**Finding the strain along the line at right angles to a shortest lattice vector under uniaxial stress that gives Ge3Sb2O9 (single layer) the wanted effective electron mass**

We seek the strain along the line at right angles to a shortest lattice vector under uniaxial stress at which Ge3Sb2O9 (single layer) attains an effective electron mass of 5.40 mₑ to within 0.01 mₑ, determining it through LDA calculations in CP2K. Calculations are available only at 0, +0.5, +1 and +1.5 %, so the answer has to be drawn from these settings.

A calculation at +1 % provides the starting value of 5.48 mₑ. The result exceeds the target, but one run alone does not reveal which way to move, so a further calculation at 0 % follows and gives 5.63 mₑ. Linear estimation from the two most recent results places the target near +1.53 %. The closest setting on offer is +1.5 %, where the result is 5.40 mₑ. Since this meets the target of 5.40 mₑ within the tolerance, the search ended here, having required three runs in all.

The following table gathers all of the runs just described, kept in their original sequence.

| strain (%) | electron mass (mₑ) |
|---|---|
| 1 | 5.48 |
| 0 | 5.63 |
| 1.5 | 5.40 |